Which pressure brings the Grüneisen parameter of Al2Cu (I4/mcm) to 1.822, give or take 0.005? The answer comes from PBEsol calculations in VASP. Results are available for 0, 1.5, 3 and 6 GPa, and nowhere in between.

At 6 GPa, the starting run gives 1.726. With the first run at an extreme setting and a result below the target, there is no room to go further out. The search continues with 1.5 GPa and obtains 1.796. The last two runs, joined by a straight line, point to about -0.2 GPa. The nearest setting available is 0 GPa, and it gives 1.823. That result is close enough to 1.822, and the search stops after three runs.